**Identification of a crystal with the required band gap among crystals of three elements**

Among 8 crystals of three elements, one with a band gap of 1.56 eV within 0.20 eV is searched for. Each candidate is calculated in turn with GLLB-SC using GPAW. Prior to these calculations, the structures had been relaxed with PBEsol.

For each candidate, the known mean atomic mass is given in the following table.

\begin{tabular}{lr}
\hline
candidate & mean atomic mass (u) \\
\hline
CaZnO2 (P3m1) & 34.4 \\
GeSn3O8 (P2) & 46.4 \\
Y3GaN4 (Cmmm) & 49.1 \\
Sc2InN3 (P3m1) & 41.1 \\
CdHgS2 (P-4m2) & 94.3 \\
LiAsF6 (R-3) & 24.5 \\
MgCdTe2 (P-4m2) & 98.0 \\
SiGeO4 (C222\_1) & 27.5 \\
\hline
\end{tabular}

Among crystals of three elements, a higher mean atomic mass has mostly been found together with a smaller band gap in earlier calculations, and the search is guided accordingly. A band gap of 3.01 eV is obtained for Sc2InN3, the first candidate. The result is too high. Y3GaN4, whose mean atomic mass is higher at 49.1 u, follows and gives 2.14 eV. This is too high, so a crystal with a higher mean atomic mass is taken next: CdHgS2, with 94.3 u. It gives 1.11 eV. The search is recorded as unsuccessful after three runs. The mean atomic mass of the wanted crystal should lie between 49.1 u and 94.3 u, as inferred from the results and the rule that guided the search. Among the untried candidates, none has a mean atomic mass in that range. Of the computed crystals, CdHgS2 came closest, at 1.11 eV.